### Finding the biaxial strain in the (001) plane that gives VC (rock salt) the wanted density

The task is to find the biaxial strain in the (001) plane at which the density of VC (rock salt) reaches 6.198 g/cm³, within 0.020 g/cm³. We answer this with LDA calculations in GPAW 26.7.0. The available settings are -2, -1, 0, +1 and +2 %. Nothing in between can be computed.

Our starting point is +1 %, with a result of 6.016 g/cm³.

A value that is too low has to be corrected, and because stretching a crystal usually lowers its density, the correction means going to -1 %. That run gives 6.212 g/cm³.

The result lies within the tolerance, which completes the search.